**Setting the band gap of WMoS4 (P-6m2) through the pressure**

Which pressure gives WMoS4 (P-6m2) a band gap of 1.81 eV, within 0.02 eV? Runs with PBEsol0 in PySCF 2.15.1 settle the question. The geometries used here had been relaxed with PBE+D3(BJ). Calculations are available only at the following settings: 0, 1.5, 3 and 6 GPa.

The run at 0 GPa comes first and gives 2.01 eV. Because the first setting lay at the limit of the range and the value came out too high, only one side is left to search. The run at 3 GPa gives 1.80 eV. This meets the target of 1.81 eV: 3 GPa gives 1.80 eV, after two runs.